The aim is a density of 5.64 g/cm³ for AlGaCu2O4 (P-3m1), within 0.02 g/cm³, by changing the biaxial strain in the (0001) plane. Each setting was calculated with PBEsol, using ABINIT. Keep in mind that we can only run the calculations at -1.2, 0, +1.2 and +2.4 %, so the answer has to be one of those settings.

A first run at 0 % gives 5.76 g/cm³. The current result is too high, and stretching a crystal usually lowers its density. Putting those two together, the next setting to try was +2.4 %. It gave 5.54 g/cm³. Drawing a straight line through the last two results puts the target at roughly +1.3 %. The closest setting I could use is +1.2 %, and it gives 5.65 g/cm³. That is within the tolerance, so the search stops here.